Search for a target minimum optical phonon frequency among crystals of space group P3m1

This section searches 16 crystals of space group P3m1 for a crystal with a minimum optical phonon frequency of 76 cm⁻¹, allowing a deviation of 4 cm⁻¹. Calculations with r2SCAN in VASP are carried out for one candidate after another.

The table below lists the bulk modulus of each candidate, taken from earlier calculations.

| candidate | bulk modulus (GPa) |
|---|---|
| Mg2HgSeS2 | 55.6 |
| Al2InSb3 | 51.7 |
| InAlSb2 | 49.2 |
| LaYO3 | 132.7 |
| MgHg2Te2S | 43.1 |
| AlBN2 | 261.1 |
| Si3C | 119.9 |
| Al3P2N | 107.9 |
| Al2InBi3 | 41.1 |
| GaAlAs2 | 75.0 |
| AlInSbP | 61.0 |
| MgHg2Te2Se | 41.7 |
| LaLuO3 | 136.1 |
| Ga3P2N | 103.5 |
| Mg2SeS | 55.0 |
| Si5Pb | 75.4 |

The choice is guided by earlier results for crystals of space group P3m1, in which a higher bulk modulus was mostly accompanied by a higher minimum optical phonon frequency.

The search begins with MgHg2Te2Se, and the calculation gives 18 cm⁻¹. Because the last result is too low, the search moves to a crystal with a higher bulk modulus, namely Si5Pb (75.4 GPa). The result is 56 cm⁻¹. A linear estimate from the last two results suggests a bulk modulus of roughly 93.1 GPa. The closest remaining candidate is Ga3P2N (103.5 GPa), which yields 76 cm⁻¹. The search is complete: Ga3P2N gives 76 cm⁻¹, close enough to 76 cm⁻¹, after three runs.